At which biaxial strain in the (001) plane does Al2Pt (I4/mmm) attain a density of 9.298 g/cm³ within 0.020 g/cm³? I address this question with PW91 in SIESTA. Only the settings -3, -2, -1 and 0 % could be computed, so the answer has to be chosen from among them.

I begin at 0 %, where I find 8.899 g/cm³. At this point my result was too low. It is known that stretching a crystal usually lowers its density, so the next setting I chose was -2 %, and it yielded 9.164 g/cm³.

Following a straight line through the last two runs, the target should lie near -3.0 %. The nearest available setting, -3 %, gives 9.296 g/cm³. The result agrees with 9.298 g/cm³ within the tolerance, which concluded the search. In total I made three runs.